**Screening crystals that contain germanium for a target minimum direct gap**

This search looked for a crystal among 13 crystals that contain germanium whose minimum direct gap was 0.34 eV to within 0.07 eV. Each candidate was calculated separately with r2SCAN in VASP. Values of volume per atom for each candidate, taken from earlier calculations, were as follows.

```
candidate           structure  volume per atom (Å³)
ZnGeP2                  P-4m2                 19.83
Ga2GeS                  I-42d                 22.07
Si2GeSnO8                  C2                 15.10
RbGeBr3      cubic perovskite                 33.04
HfGe5Pb4                  I-4                 31.18
Si14GePb                P-4m2                 21.21
Os2Ge3                  P-4c2                 15.52
Si7Ge3                  I-4m2                 20.85
Ge6Te5Se                   Cm                 27.29
ZrHfGe2O6                P4mm                 13.80
SiGe11                     Cm                 22.58
Ge3Sb2Te3S3                Cm                 28.45
ZrTiGe2O6               Fm-3m                 12.62
```

Among crystals that contain germanium, a larger volume per atom had mostly gone with a smaller minimum direct gap in earlier results, and the choice was guided by this.

1. Ga2GeS was calculated first and gave 1.15 eV.
2. To bring the value down toward the target, Ge6Te5Se was taken next for its larger volume per atom of 27.29 Å³. The result was 0.82 eV.
3. The value was too high. The search moved to a larger volume per atom with HfGe5Pb4 (31.18 Å³), which gave 0.31 eV.

With a result within the tolerance around the target of 0.34 eV, this crystal was taken as the match after three runs.